Using PBE in GPAW 26.7.0, we calculate the ionisation energy of 14 films that contain silicon one after the other until one of them comes within 0.10 eV of 4.91 eV. All structures used here were first relaxed with PBEsol. From earlier calculations, the band gap of each candidate is already known. The values are listed below.

| candidate | crystal structure | film | band gap (eV) |
|---|---|---|---|
| SiGeSn(100) | Imm2 | 4.1 Å, H-capped | 1.856 |
| TiSiO4(100) | Cmmm | 12.5 Å | 1.302 |
| Si15As2N18(0001) | – | 7 Å, As at the surface | 1.202 |
| SiO2(001) | P4_12_12 | 5.3 Å | 3.533 |
| Mg5Si5Sb2As8(11-20) | – | 10 Å, Sb at the surface | 0.317 |
| Cd2Si2AsP3(11-20) | – | 8 Å, As at the surface | 0.502 |
| Mg2Si3GeN6(110) | – | 10 Å, Ge at the surface | 2.205 |
| Si3GeC2(100) | Imm2 | 9.6 Å | 0.564 |
| K2SiF6(110) | Fm-3m | 8.6 Å | 6.513 |
| SiTe2(110) | I-42d | 20.0 Å | 0.942 |
| Si5Se2O8(001) | – | 9 Å, Se at the surface | 2.419 |
| Si4Ge3SnC2(010) | Cm | 3.6 Å | 0.858 |
| SiGe2Pb(11-20) | R3m | 4.2 Å | 0.365 |
| Si3GeSn2(100) | Imm2 | 4.1 Å, H-capped | 1.499 |

Earlier results suggest a useful rule for films that contain silicon: those with a larger band gap mostly have a higher ionisation energy. The search followed this rule. For SiGe2Pb(11-20), the first candidate, the calculated ionisation energy is 4.61 eV. Since the value is too low, the next choice is SiTe2(110), with a larger band gap of 0.942 eV. Its result is 5.12 eV. A straight-line estimate through the latest two results gives a band gap of about 0.704 eV. Of the candidates not yet calculated, Si3GeC2(100) lies nearest, at 0.564 eV, and yields 5.20 eV. Against expectation, Si3GeC2(100) took us further from the target. The band gap is clearly not the only factor, so we keep searching. To bring the value down, we take Cd2Si2AsP3(11-20), which has a smaller band gap (0.502 eV). This gives 5.00 eV. This crystal is the one the search was after. Finding it took four runs in total.